This example shows how to search for the biaxial strain in the (10-10) plane that brings the volume per atom of Ga5BAs6 (P3m1) to 22.179 Å³, within 0.090 Å³. Each run is a PBEsol calculation in GPAW 26.7.0. We are limited to a fixed set of settings here, namely -3, -1.5, 0, +1.5 and +3 %, so no other values can be chosen.

The first run, at 0 %, gives 21.475 Å³.

With the value currently too low, we can use the fact that stretching a crystal usually gives it more volume. This points us to +3 %, which gives 22.366 Å³.

The results at 0 % and +3 % lie on either side of the target, so we choose +1.5 %, between them, and get 21.904 Å³.

Between the neighbouring settings +1.5 % and +3 %, the result passes the target of 22.179 Å³, yet neither lands within the tolerance. The search therefore ends without a match. The nearest result is 22.366 Å³, for +3 %, and interpolating in a straight line puts the target at about +2.4 %.

The runs discussed above are collected in the table below, in the order in which they were carried out.

| strain (%) | volume per atom (Å³) |
|---|---|
| 0 | 21.475 |
| 3 | 22.366 |
| 1.5 | 21.904 |